Calculations with PBE in VASP are used to find the strain along [0001] under uniaxial stress at which Ti7Nb2 (P-6m2) attains a transverse strain of −0.35 %, to within 0.04 %. Calculations are available only at the settings -1.6, -0.8, +0.8 and +1.6 %.

The search begins at −0.8 %, where the result is 0.19 %. The value obtained so far is too high. Since a crystal that is stretched in one direction usually shrinks across it, the next run uses +1.6 %, which gives −0.37 %. This satisfies the tolerance, which concludes the search.